## GaSb (zinc blende): setting the mean nearest-neighbour distance by biaxial strain in the (001) plane

The question is which biaxial strain in the (001) plane brings the mean nearest-neighbour distance of GaSb (zinc blende) to 2.646 Å, within 0.002 Å. Calculations with PET-OMAD-S in UPET answer it. Runs are possible only at -2.4, -1.2, 0, +1.2 and +2.4 %.

First setting: −1.2 %. Result: 2.635 Å. So far the result is too low. Since stretching a crystal usually moves its atoms apart, the next setting is +1.2 %. It gave 2.656 Å. A straight line through the last two results points to roughly +0.1 %. The next run uses 0 %, the nearest setting. It yields 2.646 Å. This is within the tolerance. The search ends.